Here I determine, with PET-OMat-S calculations in UPET, the biaxial strain in the (0001) plane at which Co3Pd (R-3m) has a density of 9.80 g/cm³ within 0.02 g/cm³. The available settings are -3, -2, -1 and 0 %, and I have no runs between them.

Starting at -3 %, I get 10.13 g/cm³.

Because stretching a crystal usually lowers its density and the current value is too high, the next setting to try is -2 %. It gives 9.95 g/cm³.

Drawing a straight line through the last two results, I expect the target at about -1.2 %. At -1 %, the nearest setting, I get 9.80 g/cm³.

This falls within the tolerance, so I ended the search.